Locating a given formation energy among crystals that contain gallium

This record addresses the following question: which of 12 crystals that contain gallium has a formation energy of -0.19 eV/atom, within 0.04 eV/atom? The formation energy is calculated for one candidate at a time with PBEsol in Quantum ESPRESSO 7.5.

The mean nearest-neighbour distance of each candidate is known from earlier calculations and is listed below.

| candidate | structure | mean nearest-neighbour distance (Å) |
|---|---|---|
| GaInCu2O4 | P2/m | 1.8894 |
| Al6GaBN8 | F-43m | 1.8065 |
| GaCuSe2 | I-42d | 2.3918 |
| Al4GaIn2BN8 | Cm | 1.8264 |
| Ga2O3 | R3m | 1.9457 |
| Ga4Sb3P | Amm2 | 2.5065 |
| Ga4BiSbAs2 | Pmm2 | 2.5391 |
| GaIn3As3P | R3m | 2.5446 |
| Al3GaInAs5 | Imm2 | 2.4780 |
| Ga3AsP2 | Cm | 2.3683 |
| AlGa2InSb4 | P3m1 | 2.6741 |
| GaBPN | P3m1 | 1.7737 |

The choice of candidate is guided by earlier results for crystals that contain gallium: where the mean nearest-neighbour distance is larger, the formation energy is mostly higher as well.

The first candidate is Al4GaIn2BN8, with a formation energy of -0.78 eV/atom. Since the result is below target, Ga3AsP2 is chosen for its larger mean nearest-neighbour distance of 2.3683 Å. It gives -0.37 eV/atom. On a straight line through the last two points, the target corresponds to a mean nearest-neighbour distance of approximately 2.6062 Å. The nearest remaining crystal, GaIn3As3P (2.5446 Å), gives -0.19 eV/atom. As the result falls within the tolerance, this crystal is the one the search was for.